For TaSbO5 (I4mm), the pressure is sought at which the density equals 5.4 g/cm³ within a tolerance of 0.1 g/cm³. The calculations are done with PET-MAD-S 1.6 in UPET. Runs are possible at 0, 5, 10 and 20 GPa, and at no intermediate or other setting.

The initial calculation at 0 GPa yields 5.0 g/cm³. With the value too low, the choice of the next setting follows from physics: pressure raises the density. The run at 10 GPa gives 5.4 g/cm³. This lies within the tolerance of the target value, and no further runs are needed.